Picking a crystal from crystals of two elements by its basal-plane Drude plasma energy

The task is to find, among 11 crystals of two elements, one whose basal-plane Drude plasma energy is 4.00 eV, within 0.10 eV. Candidates are calculated one after another with PBE+D3(BJ) in VASP.

We start from the Fermi velocity of each candidate, known from earlier calculations:

```
candidate,mean Fermi velocity (×10⁵ m/s)
TaTe2 (R-3m),5.02
TiTe2 (CdI2 type),4.56
VS2 (R3m),2.08
TaSe2 (R-3m),5.32
NiS (P4/nmm),3.36
VSe2 (R-3m),3.35
FeS (P4/nmm),3.11
MoCl (R-3m),2.37
InAg (WC type),11.72
NbSe2 (R-3m),4.74
CaSi2 (R-3m),4.05
```

Among crystals of two elements, a higher Fermi velocity has mostly gone with a higher basal-plane Drude plasma energy in earlier results, and this guides which candidate we try. The calculation for TaSe2, our first candidate, gives a basal-plane Drude plasma energy of 5.23 eV. That result is too high, so a crystal with a lower Fermi velocity comes next: FeS, whose Fermi velocity is 3.11 ×10⁵ m/s. It gives 3.74 eV. A linear estimate based on the last two results gives a Fermi velocity of about 3.50 ×10⁵ m/s. The closest remaining candidate, NiS with 3.36 ×10⁵ m/s, gives 5.74 eV. The value is above the target. A lower Fermi velocity is therefore sought, and VSe2 (3.35 ×10⁵ m/s) is calculated next, giving 3.98 eV. The value is within the tolerance, so the search ends with this crystal after four runs.